Search over share of Ga replaced by In for GaAs (zinc blende): the maximum zone-centre vibration frequency should come to 246.7 cm⁻¹ within 3.0 cm⁻¹. Calculations: PET-MAD-S 1.6, UPET. Only the settings 0, 25, 50, 75 and 100 % are open for runs.

First run at 100 %: 207.3 cm⁻¹. First run at an extreme setting: the value is too low. All remaining settings lie on one side of it. Next is 75 %, with a result of 224.0 cm⁻¹. Drawing a straight line through the last two results gives about 41 %. 50 % is the nearest setting and yields 239.5 cm⁻¹. Not far enough yet. 25 %, further on, yields 245.9 cm⁻¹. This meets the target within the tolerance, and no further runs are needed.